Using MACE-MPA-0 in MACE, the density is calculated for candidates from 10 crystals that contain nickel in turn until one lies within 0.200 g/cm³ of 4.117 g/cm³. The following table gives the known mean atomic mass of each candidate.

| candidate | structure | mean atomic mass (u) |
|---|---|---|
| CoNi9Pt2 | P4/mmm | 81 |
| NiCu | WC type | 61 |
| Co2NiSn2S2 | C2/m | 68 |
| Al6CoNi | P-6m2 | 35 |
| In2Ni3Au2 | Cm | 114 |
| NiCu2Ru | I4/mmm | 72 |
| Ni6Pt | C2/m | 78 |
| CoNiSi2Sb2 | R3m | 70 |
| SrZrNi2Sb2 | R3m | 90 |
| CaNi2Se4 | spinel | 68 |

Among crystals that contain nickel, a higher mean atomic mass has mostly gone with a higher density in earlier results. The choice of candidates follows this trend.

NiCu2Ru is calculated first and gives 9.666 g/cm³. The result is too high, so the next candidate has a lower mean atomic mass: Al6CoNi, at 35 u. It gives 4.142 g/cm³. This crystal meets the target, which ends the search.